**Finding the shear strain between [110] and [001] that gives MnIr (P4/mmm) a desired mean nearest-neighbour distance**

The aim here is to find the shear strain between [110] and [001] at which MnIr (P4/mmm) has a mean nearest-neighbour distance of 2.5507 Å to within 0.0020 Å. We address this with PBEsol in VASP. Runs are available at 0, +1.2, +2.4 and +3.6 % and at no other settings.

Our first calculation was done at 0 %. It yields 2.5965 Å. Because the first run was already at a limit of the range and came out too high, the remaining choices all fall on one side. +2.4 % was next in line and produced 2.5654 Å. From a straight line through the last pair of results, the target should be reached near +3.5 %. The nearest setting available to us is +3.6 %, and it yields 2.5499 Å. That result lies within the tolerance, and no further runs were needed. The search took three runs in total.